Of 8 crystals of space group C222, one with a minimum direct gap of 5.15 eV, within 0.09 eV, is sought. Each candidate is calculated in turn with LDA in SIESTA.

Values of volume per atom from earlier calculations are as follows.

```
candidate	volume per atom (Å³)
ZrSi2O6	16.7
Ca2YTaF12	12.4
Zr2HfTiO8	13.1
YTaPb2F12	13.7
HfSi2O6	16.5
Sr2YTaF12	13.4
TiSi2O6	15.3
HfTi3O8	11.7
```

Earlier results for crystals of space group C222 show that those with a larger volume per atom mostly have a larger minimum direct gap. This guides the choice among the candidates.

Starting with HfTi3O8, the minimum direct gap comes out as 2.23 eV. The result falls short of the target. Next: ZrSi2O6, whose volume per atom is larger (16.7 Å³). Result: 5.24 eV. This meets the target of 5.15 eV, so the search ends with this crystal.